# A worked example: screening crystals that contain lutetium by formation energy

We have 8 crystals that contain lutetium, and we want to find one with a formation energy of -0.664 eV/atom, within 0.100 eV/atom. The formation energy is calculated with OFR2 in VASP, one candidate at a time. The following table gives the mean atomic mass of each candidate. These values are known before the search begins.

```
candidate	mean atomic mass (u)
LuPd2Sn (Heusler)	126.6
Lu2SnTe (I-42d)	149.1
LaLuAl2O6 (P4/mmm)	46.4
LuAl2BiO6 (P4/mmm)	53.4
LuTe (WC type)	151.3
Lu2GeTe (I-42d)	137.5
Lu4GeSnTe2 (I-4)	143.3
LuYAl2O6 (P4/mmm)	41.4
```

When we choose among the candidates, a pattern from earlier results helps. In crystals that contain lutetium, those with a higher mean atomic mass mostly also have a higher formation energy.

To begin, we calculate LuYAl2O6 and obtain a formation energy of -3.256 eV/atom.

Since the value is too low, a crystal with a higher mean atomic mass is chosen next. This is Lu4GeSnTe2, with 143.3 u, and it gives -0.534 eV/atom.

From a straight line through the two most recent results, we aim for a mean atomic mass of about 138.4 u. The nearest candidate left is Lu2GeTe, at 137.5 u, and the calculation gives -0.607 eV/atom.

We can stop here: this crystal meets the target of -0.664 eV/atom.